Of 11 crystals that contain selenium, one was sought with a transverse speed of sound of 2.8 km/s, within 0.1 km/s. The transverse speed of sound was calculated candidate by candidate, using PBE in SIESTA 5.4.2.

Candidates, with their mean atomic mass already known:

```
candidate           mean atomic mass (u)
ZnCuSe2 (R3m)                         72
Ba4Se3S (Pm-3m)                      102
Cd6SeS5 (P3m1)                        76
HgAl2Se4 (spinel)                     81
Cd4Te3Se (P-43m)                     114
SrSe (rock salt)                      83
Na4SeSO8 (F222)                       24
ZnHgSe2 (P3m1)                       106
Sc2Te2Se (P-6m2)                      85
MgZnAl4Se8 (F-43m)                    59
MgSe (rock salt)                      52
```

Earlier results for crystals that contain selenium showed that those with a higher mean atomic mass mostly had a lower transverse speed of sound. This guided the choice of candidates.

The first crystal calculated was SrSe, with a result of 2.5 km/s. Below target, so the search went to ZnCuSe2, whose mean atomic mass of 72 u is lower. Result: 1.8 km/s. The result for ZnCuSe2 moved away from the target, against the rule of thumb, so the mean atomic mass was not all that counted. The search went on. Since the value was too low, the next candidate needed a lower mean atomic mass. Na4SeSO8, at 24 u, was run and gave 2.8 km/s. That matched the target of 2.8 km/s within the tolerance, and the search among crystals stopped here.